# A search among crystals of 5 elements for a given band gap

The question here is which of 13 crystals of 5 elements has a band gap of 2.341 eV, within 0.200 eV, where the band gap is calculated with PBEsol in CP2K one candidate at a time. Before these calculations, all structures were relaxed with r2SCAN. Below, each candidate is shown with its mean atomic mass, known beforehand.

\begin{tabular}{lr}
\hline
candidate & mean atomic mass (u) \\
\hline
BaSrHfTiO6 (Pmmm) & 55 \\
BaSrZrSnO6 (P4/nmm) & 53 \\
ZrHf3NbC3N2 (Imm2) & 78 \\
CsK3P2O6F2 (Pmn2\_1) & 32 \\
KPH2SeO3 (Cm) & 25 \\
CdCu2SiSeO3 (Cm) & 49 \\
Sr2Ti2Bi2OF2 (I4/mmm) & 83 \\
CdHgPbTe2Se (Cm) & 142 \\
Zr2HfNbW4Si8 (Pm) & 88 \\
CsSnIBrCl (P4/mmm) & 99 \\
Sr2Al3Ge3PbH3 (R3) & 57 \\
BaCaZrHfO6 (I-4) & 54 \\
YTaNbInO8 (P2) & 50 \\
\hline
\end{tabular}

Earlier results for crystals of 5 elements show that those with a higher mean atomic mass mostly have a smaller band gap, and this guides which candidate to try next.

A first calculation for Sr2Al3Ge3PbH3 gives a band gap of 0.391 eV.

Because the result is too low, we choose KPH2SeO3 next, whose mean atomic mass of 25 u is lower. Its value is 3.822 eV.

From a straight line through the previous two points, the target should correspond to a mean atomic mass near 39 u. CsK3P2O6F2, with 32 u, is the closest candidate left and comes out at 4.372 eV.

The result for CsK3P2O6F2 moved away from the target, against the rule of thumb, so the mean atomic mass is clearly not all that counts. The search continues. Because the result is too high, we choose BaSrHfTiO6 next, whose mean atomic mass of 55 u is higher. Its value is 2.288 eV.

With this result the search is complete, as this crystal is the one we set out to find.